Question: at which share of Se replaced by S does the lattice parameter a of Pb2TeSe (R-3m) reach 4.385 Å, within 0.004 Å? Calculations with PBEsol in the unnamed plane-wave code are used to find out. Runs can be done only at 0, 25, 50, 75 and 100 %.

Beginning with 100 %, the value comes out at 4.363 Å. With the first run at the end of the range and the result too low, the search can only go one way. 50 % comes next and gives 4.400 Å. A straight line through the last two runs reaches the target at about 70 %. The nearest available setting is 75 %, which gives 4.382 Å. That is within the tolerance of the target, so the search stops here.

In the order they were carried out, the runs were as follows.

```
share replaced (%)  a (Å)
100                 4.363
50                  4.400
75                  4.382
```